Setting the in-plane stress of AlGaO3 (R3c) by variation of biaxial strain in the (10-10) plane

A search was made for the biaxial strain in the (10-10) plane that brought the in-plane stress of AlGaO3 (R3c) to 5.76 GPa, within 0.60 GPa, using calculations with PBEsol in VASP 6.6.1. Runs were possible only at the following settings: -1.5, -0.75, +0.75 and +1.5 %.

The first run, at +0.75 %, gave 3.15 GPa. The current value was too low, and because more stretching needs more tensile stress, the search turned to the side this implied. At +1.5 % the result was 6.16 GPa. This met the target of 5.76 GPa within the tolerance, and no further runs were made.